### Finding the share of Se replaced by S for a set mean nearest-neighbour distance in CdSe (zinc blende)

Here, PBE+D3 calculations in CP2K locate the share of Se replaced by S that gives CdSe (zinc blende) a mean nearest-neighbour distance of 2.58 Å to within 0.01 Å. Only the settings 0, 25, 50, 75 and 100 % are available for this search.

Starting at 100 %, the calculation gives 2.54 Å. The opening run takes the outermost setting and falls short of the target. No setting lies further out, so the next candidate is 50 %. It gives 2.58 Å. The run at 50 % meets the target of 2.58 Å with 2.58 Å, after two runs in all.